## Finding the share of Ge replaced by C at which Si5Ge6Pb (Cm) reaches a target volume per atom

At which share of Ge replaced by C does the volume per atom of Si5Ge6Pb (Cm) reach 11.073 Å³, within 0.500 Å³? We answer this with LDA calculations in CP2K 2026.2. You can only run the calculation at the following settings: 0, 33.3, 50, 83.3 and 100 %.

Our first run is at 83.3 %. The result is 12.523 Å³. We are above the target. To find out which direction helps, we run at 50 % as well, which gives 15.960 Å³. A linear estimate based on the last two runs points to about 97 %. We take the nearest available setting, 100 %, which gives 11.046 Å³. That meets the target of 11.073 Å³ within the tolerance, and the search ends.